For Mg3ZnO4 (C2/m), we search for the biaxial strain in the (001) plane that gives a minimum optical phonon frequency of 141 cm⁻¹ within 1 cm⁻¹, using PET-OMat-S in UPET 0.3.1. A run is possible at 0, +0.5, +1 and +1.5 %, and at no setting in between or beyond.

We start at 0 % and obtain 145 cm⁻¹. A value that is too high at the outermost setting leaves only one direction open. The search therefore tries +1 % next and obtains 132 cm⁻¹. From a linear estimate through the last two points, the target lies near +0.31 %. We take +0.5 %, the nearest setting, and get 139 cm⁻¹. No setting meets the target. The results at 0 % and +0.5 %, two neighbouring settings, bracket 141 cm⁻¹, but neither lies within the tolerance. The closest is +0.5 %, with 139 cm⁻¹, and a straight line between the two results reaches the target at about +0.33 %.

The following table records all runs from this section in the order they ran.

| strain (%) | min. optical phonon at Γ (cm⁻¹) |
|---|---|
| 0 | 145 |
| 1 | 132 |
| 0.5 | 139 |